Search over pressure for a target minimum direct gap in CdTe (wurtzite)

At which pressure does the minimum direct gap of CdTe (wurtzite) come to 0.815 eV, within 0.020 eV? We answer this with calculations using rev-vdW-DF2 in CP2K. Runs are possible only at 0, 1.5, 3, 4.5 and 6 GPa, and the search therefore stays within this set.

Starting at 3 GPa, we find 0.717 eV. The result falls short of the target. We test 1.5 GPa to learn which way the value moves and get 0.620 eV.

A straight line through the two latest runs points to about 4.5 GPa. The closest available setting, 4.5 GPa, returns 0.802 eV. The value falls within the tolerance. We stop the search.